# Locating a crystal of specified work function among films that contain gallium

Which of 9 films that contain gallium has a work function of 3.933 eV, within 0.040 eV? The work function is calculated for one candidate at a time with PBE in CP2K 2026.2.

Values of the mean nearest-neighbour distance from earlier calculations are given for each candidate in the table below.

\begin{tabular}{lrrr}
\hline
candidate & crystal structure & film & mean nearest-neighbour distance (Å) \\
\hline
Ga4Si3Ge3Sn2(010) & – & 8 Å, Ga at the surface & 2.59 \\
GaAlAs2(110) & P4/mmm & 5.4 Å & 2.57 \\
LaGaGe(11-20) & – & 8 Å, Ge at the surface & 2.76 \\
GaCu6Sn(0001) & – & 8 Å, Ga at the surface & 2.67 \\
GaInAu(111) & – & 7 Å, In at the surface & 2.72 \\
LaGa2(11-20) & P6/mmm & 10.7 Å & 2.80 \\
GaB2P3(10-10) & – & 8 Å, Ga at the surface & 2.04 \\
Y3Ga4Pb2(11-20) & – & 13 Å, Pb at the surface & 2.77 \\
Li2Y3Ga4(11-20) & – & 13 Å, Li at the surface & 2.70 \\
\hline
\end{tabular}

Within films that contain gallium, earlier work shows that a smaller work function is mostly found together with a larger mean nearest-neighbour distance, and candidates are chosen accordingly.

1. Starting with GaB2P3(10-10), one obtains 4.418 eV.
2. The value lies above the target, so GaAlAs2(110), whose mean nearest-neighbour distance of 2.57 Å is larger, is calculated next, giving 5.011 eV.
3. With GaAlAs2(110), the search moves away from the target despite the rule of thumb, indicating that more than the mean nearest-neighbour distance matters. With the result above the target, LaGa2(11-20) follows, having a mean nearest-neighbour distance of 2.80 Å, which is larger. Its result is 3.816 eV.
4. Linear estimation from the last two results points to a mean nearest-neighbour distance near 2.78 Å. Y3Ga4Pb2(11-20), whose mean nearest-neighbour distance is 2.77 Å, is the closest left, and it gives 3.949 eV.

That result is within the tolerance, and this crystal is therefore the one sought.